The aim is to find, among 14 crystals that contain niobium, one whose density of states near the Fermi level equals 1.33 states/eV per atom within 0.04 states/eV per atom. Candidates are calculated one at a time with r2SCAN, using the unnamed code. Values of mean nearest-neighbour distance for all candidates, known from earlier calculations, are collected in the table below.

| candidate | structure | mean nearest-neighbour distance (Å) |
|---|---|---|
| Hf2NbAlN4 | I-4m2 | 2.11 |
| Nb2N3 | P-3m1 | 1.86 |
| Li4TiNb3 | Im-3m | 2.71 |
| Nb2CoCu | P4/mmm | 2.68 |
| TaNb2 | I4/mmm | 2.85 |
| Nb4AlSiN2 | P-6m2 | 2.34 |
| NbVBC | P3m1 | 1.97 |
| Ta4NbC4 | I4/m | 2.14 |
| Nb3In | Pm-3n | 2.73 |
| TaNbN2 | Pmma | 2.21 |
| NbPtMo2 | P4_2/mmc | 2.59 |
| NbMo3 | Immm | 2.74 |
| NbCo6Mo | P-6m2 | 2.46 |
| Hf5NbC3 | P31m | 2.24 |

For crystals that contain niobium, earlier results indicate that the density of states near the Fermi level is mostly higher where the mean nearest-neighbour distance is larger. This trend guides the search.

As the first candidate, Ta4NbC4 has a density of states near the Fermi level of 0.32 states/eV per atom. The value is too low. We therefore turn to TaNb2, whose mean nearest-neighbour distance is larger at 2.85 Å, and obtain 1.33 states/eV per atom. It is the crystal that was looked for, and the search ends here.